At which biaxial strain in the (100) plane does the minimum direct gap of LuYSi2O7 (C2/m) reach 6.783 eV, within 0.007 eV? Calculations with HSE06@PBE in GPAW answer this. r2SCAN provides the relaxed crystal structures that these calculations start from. The available runs use -1.5, -1, -0.5 and 0 %, and nothing lies in between.

Starting at 0 %, we find 6.635 eV. The search starts at the end of the available range, but the value there is too low. As a result, every remaining candidate lies on one side, and -1 % comes next. It yields 6.733 eV. A linear estimate gives about -1.51 %. Since -1.5 % is the nearest available setting, we run it and get 6.779 eV. With 6.779 eV at -1.5 %, the result lies close enough to 6.783 eV, and the search ends after three runs.